Using r2SCAN in VASP 6.6.1, we calculate the volume per atom of 16 crystals of space group P4/mmm one by one until one reaches 28.118 Å³, within 0.500 Å³. For all candidates the mean atomic mass is known beforehand. The table below gives it.

| candidate | mean atomic mass (u) |
|---|---|
| Ga2TeSe | 87 |
| AlInSe2 | 75 |
| CoNi6Pd | 65 |
| GaInTe2 | 110 |
| SrAuO2 | 79 |
| LaTiSO2 | 50 |
| LaYSc2O6 | 41 |
| HfNbRu4Si4 | 79 |
| Mg5HgO6 | 35 |
| Al6Co5Rh | 47 |
| ZrTi2NbN4 | 42 |
| CdZnS2 | 60 |
| ScAl2InAs4 | 64 |
| HfAlC2 | 57 |
| Al2AsN | 36 |
| KCu4Se3 | 66 |

To choose among the candidates, we use what earlier results for crystals of space group P4/mmm show: a higher mean atomic mass mostly comes with a larger volume per atom.

First calculated is Al2AsN, and the result is 13.513 Å³. Since the result lies below the target, we turn to a crystal with a higher mean atomic mass. This is Ga2TeSe, at 87 u, and it gives 23.014 Å³. The value is too low. A higher mean atomic mass should help, so GaInTe2 (110 u) is next. Its result is 27.947 Å³. With this result the search is complete, and this is the crystal that was looked for.